To find the pressure that brings the density of Cu (fcc) to 9.220 g/cm³ within 0.020 g/cm³, runs with EAM in LAMMPS are made at several settings. Runs could be performed at 0, 1.5, 3, 4.5 and 6 GPa and at no other settings.

The search begins at 0 GPa, which gives 8.945 g/cm³. The value so far was too low. Since pressure raises the density, the next run moved to 3 GPa, which gave 9.134 g/cm³. On a straight line through the two latest results, the target falls at about 4.4 GPa, and the run at 4.5 GPa, the nearest available setting, gives 9.225 g/cm³. That result is within the tolerance, and no further runs were needed.

Listed below, in order of execution, are all the runs discussed so far.

\begin{tabular}{lr}
\hline
pressure (GPa) & density (g/cm³) \\
\hline
0 & 8.945 \\
3 & 9.134 \\
4.5 & 9.225 \\
\hline
\end{tabular}